Which of 9 crystals that contain tellurium has a mean nearest-neighbour distance of 3.033 Å, within 0.020 Å? The mean nearest-neighbour distance is calculated for one candidate at a time, with PET-OMAD-S in UPET 0.3.1.

For every candidate, the mean atomic mass is known in advance:

| candidate | structure | mean atomic mass (u) |
|---|---|---|
| Sc4Te2Se | R-3m | 73.43 |
| Sn2TeSe | R-3m | 111.00 |
| Mg4Te2SeS | Cm | 57.93 |
| Sn2Pb2TeSeS2 | P4/mmm | 115.31 |
| SrGeTeS6 | P-31c | 53.36 |
| NaCuTe | P4/nmm | 71.38 |
| Cd4TeSe3 | P3m1 | 101.77 |
| Sn3Te2Se | P-3m1 | 115.05 |
| MgCdHgTe3 | Imm2 | 120.02 |

We can use a trend here. Earlier results for crystals that contain tellurium show that the mean nearest-neighbour distance is mostly larger where the mean atomic mass is higher. This points to the next candidate. The first candidate is Sn3Te2Se. Its mean nearest-neighbour distance comes out at 3.061 Å. That is too high. So a crystal with a lower mean atomic mass comes next: Sn2TeSe, whose mean atomic mass is 111.00 u. It gives 3.025 Å. It meets the tolerance. This crystal is the answer, found after two runs.